## Finding the biaxial strain in the (001) plane that gives Al4N3F3 (C2) the wanted volume per atom

Using PET-OMAD-S+D3(BJ) in UPET, I search for the biaxial strain in the (001) plane at which the volume per atom of Al4N3F3 (C2) equals 9.840 Å³, within 0.030 Å³. I can only run the calculation at the following settings: -2, -1, 0, +1 and +2 %.

At −1 % the calculation gives 9.424 Å³. My result is too low at this point. Since stretching a crystal usually gives it more volume, the next setting should be +1 %. It gives 9.687 Å³. From the last two runs, a straight line suggests about +2.2 %. I take +2 %, the nearest available setting, which gives 9.820 Å³. With this I have reached 9.840 Å³ within the tolerance, after three runs in all.